Among 10 crystals of three elements, I look for one whose band gap is 1.1 eV within 0.1 eV. Each candidate gets its own HSE06+D3(BJ)-ATM calculation in the unnamed code. The geometries come from a prior relaxation carried out with PBE+D3(BJ).

Below, each candidate is listed with its mean atomic mass, which I already have.

| candidate | mean atomic mass (u) |
|---|---|
| AlB3As4 (Imm2) | 44.9 |
| Ga4Te3S (P3m1) | 86.7 |
| GaIn3Se4 (Pm) | 91.3 |
| CaTe3N (R-3) | 87.4 |
| Nb2Br3Cl5 (P1) | 60.3 |
| AlB3P4 (Imm2) | 22.9 |
| Al2SeS (P-3m1) | 41.2 |
| BiSbS3 (R3m) | 85.4 |
| W4MoS10 (Cm) | 76.8 |
| AlB3N4 (Imm2) | 14.4 |

In earlier results for crystals of three elements, the band gap mostly went down when the mean atomic mass went up. This guides the search.

The search begins with AlB3N4. Its band gap is 4.4 eV. The result is above the target. Next is GaIn3Se4, with a higher mean atomic mass of 91.3 u, which gives 1.1 eV. The result lies within the tolerance, so this crystal is the one sought.